### Finding a crystal with a target maximum atomic spin moment among crystals that contain vanadium

Our target is a maximum atomic spin moment of 0.96 μB, with a tolerance of 0.07 μB, somewhere among 10 crystals that contain vanadium. We calculate the candidates one by one with PBE+U in VASP 6.6.1.

Earlier calculations have already provided the volume per atom of these candidates. They are listed here.

```
candidate	volume per atom (Å³)
TiVAgO4 (Cmcm)	12.2
BaV3O7 (Pmmn)	15.7
RbVInO4 (Imm2)	21.0
Rb2V2O5F2 (C2/c)	20.1
Sr6V5O15 (P1)	13.9
RbVRe2O8 (P-3m1)	19.2
V5Zn3Fe4O16 (P-4m2)	11.3
V5BO9 (Cmc2_1)	13.7
Sr3V2CoO9 (P-3m1)	12.0
Li2La2V3O10 (I4/mmm)	11.8
```

Among crystals that contain vanadium, a larger volume per atom has mostly gone with a smaller maximum atomic spin moment in earlier results, and the search uses this to choose the next candidate. The search begins with TiVAgO4, whose maximum atomic spin moment is 1.82 μB. That is too high, so the next candidate has a larger volume per atom: BaV3O7, with 15.7 Å³. It gives 1.07 μB. The target lies below this result, so the search continues with RbVRe2O8, which has a larger volume per atom of 19.2 Å³. It yields 2.41 μB. With RbVRe2O8, the value moved away from the target instead of toward it. The volume per atom alone does not decide the outcome, and we continue. Since the value is too high, we pick RbVInO4, whose volume per atom is larger at 21.0 Å³. The calculation gives 0.94 μB. That settles it after four runs: this crystal is the one we were looking for.